## Setting the density of Mn2TeSe (P-6m2) with the biaxial strain in the (11-20) plane: a worked example

Which biaxial strain in the (11-20) plane gives Mn2TeSe (P-6m2) a density of 6.246 g/cm³? We accept any result within 0.009 g/cm³. To find out, we run PET-OMat-S calculations in UPET 0.3.1. Keep in mind that only a few settings are available. They are -1, -0.5, 0, +0.5 and +1 %.

First we try 0 %. We obtain 6.193 g/cm³. The current value is too low. Here the physics helps, since stretching a crystal usually lowers its density. The next setting is therefore −1 %. It gives 6.282 g/cm³. The last two runs define a straight line. That line hits the target near −0.60 %. We run at −0.5 %, the nearest setting, and obtain 6.240 g/cm³. This result is within the tolerance. No more runs are needed.

The next table repeats each run from the steps above. The rows follow the order of the runs.

```
strain (%)  density (g/cm³)
0                     6.193
−1                    6.282
−0.5                  6.240
```